We look for the pressure at which TlPbI3 (cubic perovskite) has an effective electron mass of 0.10 mₑ. A result within 0.01 mₑ of this counts as a match. All runs use PBEsol in FLEUR. These calculations did not relax the structures themselves. The structures had already been relaxed with PBE. It helps to know from the start that runs are possible only at 0, 2, 4 and 6 GPa and at no setting in between.

The first run, at 0 GPa, gives 0.16 mₑ. A value that is too high at an extreme setting narrows the search a good deal: only the settings on one side are left. Following this, we move on to 4 GPa. The calculation gives 0.10 mₑ. We have reached 0.10 mₑ within the tolerance, and the search ends here.